It is asked which of 11 crystals of three elements has an estimated Vickers hardness of 2.4 GPa, within 0.6 GPa. The estimated Vickers hardness is calculated with GFN1-xTB in tblite 0.8.0 for one candidate at a time.

The table below lists the mean nearest-neighbour distance of the candidates, as obtained in earlier calculations.

| candidate | mean nearest-neighbour distance (Å) |
|---|---|
| Si2Ge2Sn (R3m) | 2.49 |
| Al4SbP3 (P-43m) | 2.41 |
| Al5As2P3 (C2) | 2.39 |
| Al4As3P (Amm2) | 2.39 |
| B3AsP2 (Cmc2_1) | 1.99 |
| B6AsP5 (Cm) | 1.98 |
| AlInP2 (R3m) | 2.43 |
| Al5SbP4 (Imm2) | 2.39 |
| SiGeSn2 (P-4m2) | 2.62 |
| Si9Ge2Sn (Fmm2) | 2.43 |
| Si5GeSn2 (Pm) | 2.43 |

In earlier results for crystals of three elements, the estimated Vickers hardness mostly falls as the mean nearest-neighbour distance rises, a larger mean nearest-neighbour distance going with a lower estimated Vickers hardness. This trend guides the selection. A value of 4.7 GPa results for Al4SbP3, the first candidate. This result is too high, so a crystal with a larger mean nearest-neighbour distance is taken next: Si2Ge2Sn, with a mean nearest-neighbour distance of 2.49 Å. It gives 4.1 GPa. The value is too high. The next candidate is therefore SiGeSn2, whose mean nearest-neighbour distance is larger, at 2.62 Å, and for which 2.4 GPa is obtained. The target of 2.4 GPa is met within the tolerance, and the search among the crystals ends here.